Searching films that contain sodium for a chosen minimum direct gap

Here the question is which of 10 films that contain sodium reaches a minimum direct gap of 1.790 eV, within 0.100 eV. The candidates are calculated with LDA in VASP, one at a time. The table below lists the mean nearest-neighbour distance of each candidate, taken from earlier calculations.

| candidate | crystal structure | film | mean nearest-neighbour distance (Å) |
|---|---|---|---|
| Na4Br2O(001) | I4/mmm | 21.8 Å | 2.4141 |
| NaAg2SbS4(100) | I-42m | 9.1 Å | 2.3975 |
| NaNbO3(11-20) | R3c | 10.8 Å | 1.9536 |
| Na2SO4(010) | Fddd | 9.5 Å | 1.7204 |
| NaSnP(11-20) | P6_3mc | 5.8 Å | 2.6003 |
| Na2Te(111) | antifluorite | 16.4 Å | 3.0609 |
| NaLiNb2O6(0001) | – | 9 Å, Na at the surface | 1.9297 |
| Na2O(111) | – | 13 Å, Na at the surface | 2.3314 |
| NaAlSi(100) | P4/nmm | 4.1 Å | 2.5665 |
| Na2S(110) | antifluorite | 20.3 Å | 2.7359 |

For films that contain sodium, a larger mean nearest-neighbour distance has mostly gone together with a smaller minimum direct gap in earlier results. We use this to decide which candidate to try.

The first candidate is NaSnP(11-20), with a minimum direct gap of 1.094 eV.

As the value falls short of the target, a crystal with a smaller mean nearest-neighbour distance is chosen next. This is NaAg2SbS4(100), at 2.3975 Å, and the result is 1.220 eV.

That is too low, so the next candidate should have a smaller mean nearest-neighbour distance: Na2O(111), at 2.3314 Å. It gives 1.823 eV.

This matches the target within the tolerance, so this crystal is the one we were looking for.